Using PET-OMAD-S in UPET 0.3.1, we calculate the maximum zone-centre phonon frequency without LO shift of 9 crystals of three elements one at a time until one comes to 131 cm⁻¹, within 20 cm⁻¹.

We already have the volume per atom for each candidate from previous calculations:

```
candidate,structure,volume per atom (Å³)
AlWB,Cmcm,11.5
Pt2NCl,P-4m2,15.0
Sn2SbI,P-6m2,32.7
InCuAu2,P3m1,17.0
Hf2SiC,Pmc2_1,13.9
NaAuTe,P4/nmm,24.4
In5Sb4As,P4/mmm,25.3
ScNbGa2,Pmm2,17.7
GaInS2,Pmn2_1,21.4
```

For crystals of three elements, previous results suggest that the maximum zone-centre phonon frequency without LO shift is mostly lower where the volume per atom is larger. The choice is guided by this. The search begins with GaInS2, which gives 355 cm⁻¹. The result lies above the target. We therefore move to In5Sb4As, with a larger volume per atom of 25.3 Å³, and obtain 128 cm⁻¹. This result is within the tolerance of the target value, so the search stops, having needed two runs.